The question is which of 12 crystals of space group C2/m has a minimum direct gap of 0.9 eV, within 0.2 eV. The minimum direct gap is calculated with r2SCAN in GPAW 26.7.0, one candidate at a time. The mean atomic mass is already known for every candidate, as listed below.

| candidate | mean atomic mass (u) |
|---|---|
| GeSn4PbTe6 | 127 |
| HfTi2SiO8 | 36 |
| LuYSi2O7 | 39 |
| SiSn3O8 | 43 |
| Mg4ZnO5 | 24 |
| Sn2SO5 | 44 |
| ZrHfO4 | 56 |
| HfNbO4 | 56 |
| Si3SnO8 | 28 |
| Ge6TeSe5 | 80 |
| Ag2CO3 | 46 |
| YScN2 | 40 |

A rule of thumb from earlier work on crystals of space group C2/m: where the mean atomic mass is higher, the minimum direct gap is mostly smaller. This guides the choice here. I started with HfNbO4, which gives 0.5 eV. The result is below the target, so I moved to a crystal with a lower mean atomic mass, namely Ag2CO3 (46 u). That gives 0.8 eV. So this crystal is the one, found after two runs.